The strain along [11-20] under uniaxial stress at which the minimum direct gap of SnSeS (P3m1) reaches 0.525 eV, within 0.020 eV, was sought by calculations at the PBEsol+D3 level with SIESTA. Runs are available at 0, +1.2, +2.4 and +3.6 % only.

The search was started at 0 %. The result was 0.880 eV.

A value above the target was obtained in the first run, which used a setting at one end of the range. The search is therefore continued on the one remaining side, with +1.2 %. The result is 0.754 eV.

A straight line through the last two runs reaches the target at about +3.4 %. The nearest available setting, +3.6 %, was used next and gave 0.518 eV.

This lies within the tolerance, and the search is ended.

The following table lists every run in the sequence in which it was carried out.

```
strain (%)  minimum direct gap (eV)
0                             0.880
1.2                           0.754
3.6                           0.518
```